For WMoS4 (single layer), the question was which biaxial strain in its plane would bring the band gap to 1.749 eV, within 0.010 eV. Runs with PBE in Quantum ESPRESSO were made to settle it. Only -1.5, -0.75, 0, +0.75 and +1.5 % were open to calculation, so the answer had to be chosen from among these values.

The first run, at 0 %, gave 1.709 eV. As the first value was too low and its trend unknown, a second run was made at -0.75 %, which gave 1.778 eV. The settings -0.75 % and 0 % were neighbours, and the target of 1.749 eV lay between their results. Neither result fell within the tolerance, so the search ended without a match. The closer of the two was -0.75 %, with 1.778 eV. A straight line between the two results reached the target at about -0.43 %.